For ZnS (zinc blende), the aim is a heat capacity at 300 K of 22.59 J/(K·mol of atoms), within 0.05 J/(K·mol of atoms), by adjusting the share of Zn replaced by Hg. Each run is calculated with PBEsol in VASP 6.6.1. No settings other than 0, 25, 50, 75 and 100 % were accessible to the calculations.

The search starts at 100 %, which gives 23.50 J/(K·mol of atoms).
The value from the first run, made at an extreme setting, exceeds the target. With the search thus confined to one side, 50 % follows and gives 23.09 J/(K·mol of atoms).
Continuing in the same direction, the run at 0 % gives 22.59 J/(K·mol of atoms).
This lies within the tolerance, and the search ends after three runs.